KCoO2 (I-42d): vary biaxial strain in the (001) plane until the strain normal to the plane is -2.629 % (tolerance 0.300 %). Calculated with PET-OMat-S using UPET. Runs are available only at -1.5, -0.75, +0.75 and +1.5 %.

First run at +0.75 % gives -1.416 %. +1.5 % was chosen next because a crystal that is stretched in a plane usually gets thinner across it and the value so far is too high. It gives -2.603 %. This is within the tolerance around the target of -2.629 %, so the search ends here after two runs.